The aim is to identify, among 15 crystals of space group Pnma, a crystal whose volume per atom is 20.82 Å³ within 0.70 Å³. Candidates are calculated sequentially with PBE, using VASP 6.6.1. Known values of the mean atomic mass are available for all candidates and are given in the following table.

| candidate | mean atomic mass (u) |
|---|---|
| BaH | 69.2 |
| HfC | 95.3 |
| PdGe | 89.5 |
| CdSe | 95.7 |
| Co2Si | 48.7 |
| In | 114.8 |
| GeSe | 75.8 |
| MgO | 20.2 |
| Si2N | 23.4 |
| Sb2S3 | 67.9 |
| Mo | 96.0 |
| PbO | 111.6 |
| Nb | 92.9 |
| WP | 107.4 |
| PN | 22.5 |

For crystals of space group Pnma, earlier results indicate that the volume per atom is mostly larger where the mean atomic mass is higher. This trend is used to select the next candidate.

Nb is calculated first. Its volume per atom is 18.34 Å³.

With the value too low, the next choice is WP, whose mean atomic mass of 107.4 u is higher. The calculation gives 14.62 Å³.

For WP, the result departs from the target instead of approaching it. This indicates that the mean atomic mass does not account for everything. The search continues nonetheless. As the result lies below the target, In is chosen next for its higher mean atomic mass of 114.8 u. It yields 28.41 Å³.

The last two results, taken on a straight line, reach the target at a mean atomic mass of approximately 110.7 u. The candidate closest to this value is PbO (111.6 u), for which the result is 21.01 Å³.

With this result the target of 20.82 Å³ is met within the tolerance, and the search among the crystals ends here.